**The uniaxial stress of Al2In2P3N (Pmm2) as a function of strain along [010] under uniaxial stress**

The question addressed here is at which strain along [010] under uniaxial stress the uniaxial stress of Al2In2P3N (Pmm2) equals 2.91 GPa to within 0.30 GPa. Calculations with PET-OMAD-S in UPET are used to answer it. The available runs are restricted to the settings -3, -1.5, +1.5 and +3 %.

The first run, at -1.5 %, gives -1.82 GPa. The last value was too low. Because more stretching needs more tensile stress, the search continued at +1.5 %, where the value is 1.84 GPa.

Drawing a straight line through the two most recent results gives about +2.4 % for the target. The run at +3 %, the nearest available setting, gives 3.49 GPa. The results for +1.5 % and +3 % enclose the target of 2.91 GPa, but both miss it by more than the tolerance, and no other setting lies between them. The best available result is 3.49 GPa, for +3 %. A linear estimate puts the target at about +2.5 %.